Screening crystals of the Cu3Au type for a target longitudinal speed of sound

Search among 10 crystals of the Cu3Au type for a longitudinal speed of sound of 4.87 km/s, tolerance 0.04 km/s. Method: MEAM in LAMMPS 22 Jul 2025, one candidate per run.

The search starts from the known mean atomic mass of each crystal, listed here.

| candidate | mean atomic mass (u) |
|---|---|
| NiCu3 | 62 |
| NiPd3 | 94 |
| FeNi3 | 58 |
| CoCu3 | 62 |
| CoNi3 | 59 |
| Ni3Pd | 71 |
| Co3Cu | 60 |
| MnNi3 | 58 |
| Ni3Cu | 60 |
| Al3Co | 35 |

The choice follows a trend seen in earlier results. For crystals of the Cu3Au type, those with a higher mean atomic mass mostly have a lower longitudinal speed of sound. The first run is on CoCu3. It gives 5.20 km/s. Too high. We choose Ni3Pd, with a higher mean atomic mass of 71 u. It gives 5.49 km/s. Ni3Pd breaks the rule of thumb. Its result is further from the target, so the mean atomic mass alone is not enough. The search continues. Since the value is too high, a crystal with a higher mean atomic mass is chosen next. This is NiPd3, with 94 u, and it gives 4.87 km/s. This is the crystal in question, and the search is done.